Finding the share of Sn replaced by Pb that gives SiGeSn (Cm) its wanted volume per atom

At which share of Sn replaced by Pb does the volume per atom of SiGeSn (Cm) reach 26.23 Å³, within 0.08 Å³? Calculations with r2SCAN in VASP 6.6.1 answer this. Only the settings 0, 25, 50, 75 and 100 % are available for a run, and the search stays within them.

Starting at 100 %, we find 27.11 Å³. The search starts at the end of the available range, but the value there is too high. As a result, every remaining candidate lies on one side, and 50 % comes next. It yields 26.28 Å³. This lies within the tolerance, so the search stops after two runs.